Biaxial strain in the (0001) plane and the volume per atom of CaPd4O8 (R-3m)

For CaPd4O8 (R-3m), the question is which biaxial strain in the (0001) plane gives a volume per atom of 13.50 Å³ within 0.02 Å³. Each run is an LDA calculation in SIESTA. Calculations are available only at -3, -1.5, 0 and +1.5 %.

The first run, at 0 %, gives 13.40 Å³.

So far the value is too low. It is known that stretching a crystal usually gives it more volume. Accordingly +1.5 % is tried next and yields 13.51 Å³.

This value is close enough to 13.50 Å³, so no further runs are needed. Total: two runs.